## Which of the films that contain aluminium meets the electron affinity requirement

We calculate the electron affinity of 9 films that contain aluminium one by one with MS2 in VASP 6.6.1 until one lands within 0.070 eV of 2.663 eV. We relax all structures with r2SCAN before these calculations. The following table gives the band gap of the candidates, taken from earlier calculations.

| candidate | crystal structure | film | band gap (eV) |
|---|---|---|---|
| AlIn2SbAs2(010) | Imm2 | 8.6 Å | 0.82 |
| Al3Ga2Sb5(11-20) | R3m | 8.7 Å | 0.89 |
| Al2InBP4(11-20) | P3m1 | 9.4 Å | 1.29 |
| KAlMo2O8(10-10) | P-3m1 | 9.7 Å | 0.67 |
| AlInAs2(11-20) | P3m1 | 4.1 Å | 2.06 |
| Al4Sb2AsP(010) | Cm | 10.4 Å | 0.78 |
| Al2O3(100) | C2/m | 17.4 Å | 4.82 |
| AlBPN(11-20) | P3m1 | 7.9 Å | 2.10 |
| Al4AsP3(010) | Cm | 9.8 Å | 1.33 |

For films that contain aluminium, earlier results link a larger band gap to a smaller electron affinity in most cases, and the search follows this trend. First, Al3Ga2Sb5(11-20) yields 4.067 eV. Too high. The next choice is AlInAs2(11-20), with a larger band gap of 2.06 eV, and it returns 3.620 eV. From the last two results, a linear estimate gives a band gap of about 4.56 eV. The closest candidate left is Al2O3(100) (4.82 eV), which gives 2.116 eV. That is too low, so the next candidate has a smaller band gap: AlBPN(11-20), at 2.10 eV. It gives 3.255 eV. After four runs, the search stops with no hit. The rule that guides it points to a band gap from 2.10 eV to 4.82 eV, and the remaining candidates all lie outside that window. Al2O3(100) comes closest, with 2.116 eV.